## Minimum direct gap of CdSnSe2 (single layer) as a function of strain along a shortest lattice vector under uniaxial stress

This entry tracks a search over strain along a shortest lattice vector under uniaxial stress for CdSnSe2 (single layer). The target is a minimum direct gap of 1.488 eV within 0.009 eV, and each run uses PBE in CP2K. Of all possible settings, only 0, +0.75, +1.5 and +3 % can be used in a run.

Starting point +0.75 % yields 1.616 eV. Above target so far. To find out which way to go, the next run is at 0 % and gives 1.668 eV. From the last two runs, a linear estimate gives roughly +2.60 %. The closest setting that can be run is +3 %, and it yields 1.489 eV. This meets the tolerance. Search finished.